Task: among 11 films with (100) faces, locate one whose ionisation energy lies within 0.09 eV of 5.09 eV. Each candidate gets its own HSE06 calculation in the unnamed plane-wave code. Earlier calculations supply the band gap of the candidates. They appear in the following table.

| candidate | crystal structure | film | band gap (eV) |
|---|---|---|---|
| ScHfTaO6(100) | P4_2nm | 9.6 Å | 5.336 |
| Ag3AsS4(100) | Pmn2_1 | 15.5 Å | 2.170 |
| Ag2GeTeS2(100) | Imm2 | 6.2 Å | 1.521 |
| Ba2SrS3(100) | Immm | 11.0 Å | 2.697 |
| LaZnPO(100) | P4/nmm | 12.0 Å | 1.924 |
| SrS3(100) | Aea2 | 16.9 Å | 2.172 |
| ZnP2(100) | Pna2_1 | 18.4 Å | 2.141 |
| Ag2SiSe3(100) | Cmc2_1 | 12.0 Å | 2.139 |
| Sr2MgSb2(100) | Cmc2_1 | 4.7 Å | 1.001 |
| SrAlGaSe4(100) | P4/nbm | 3.8 Å | 3.353 |
| AgSbS(100) | Pnma | 18.5 Å | 0.915 |

For films with (100) faces, earlier results link a larger band gap to a higher ionisation energy in most cases. That guides which candidate comes next.

The calculation for Ag2SiSe3(100), our first pick, gives 6.00 eV. We need a lower value and turn to Ag2GeTeS2(100), with a smaller band gap of 1.521 eV. It returns 5.80 eV. Too high. We pick AgSbS(100) with a smaller band gap of 0.915 eV and obtain 5.13 eV. The result meets the target of 5.09 eV, so this crystal is the answer.